# Crystals that contain cobalt: search for a crystal with the required longitudinal speed of sound

Among 13 crystals that contain cobalt, a crystal with a longitudinal speed of sound of 6.494 km/s (tolerance 0.100 km/s) was sought. Each candidate was calculated in turn with PBEsol in VASP 6.6.1. Earlier calculations had given the following values of volume per atom for the candidates.

```
candidate            volume per atom (Å³)
VCo2Sn (Heusler)                    13.07
FeCo (WC type)                       9.82
In3CoNi2 (Cmmm)                     16.72
CdCoO2 (P4/mmm)                     11.34
CoS (rock salt)                     12.13
Ta2CoNi (Pmmm)                      13.74
Al4CoRu3 (Im-3m)                    12.78
TaCo6W (P4/mmm)                     11.35
MnCoB4 (Pmm2)                        7.60
SrCo2 (cubic Laves)                 16.36
Ti2MnCo (P4/mmm)                    12.56
In2CoNi (P4/mmm)                    14.78
Al3Co2Ir (P4/mmm)                   12.02
```

The candidates were ordered using a trend found in earlier results for crystals that contain cobalt: those with a larger volume per atom mostly had a lower longitudinal speed of sound.

The initial candidate, SrCo2, yielded a longitudinal speed of sound of 3.830 km/s. Since the value fell short of the target, Al3Co2Ir was chosen for its smaller volume per atom of 12.02 Å³. The result was 6.426 km/s. This crystal satisfied the criterion, and the search was closed.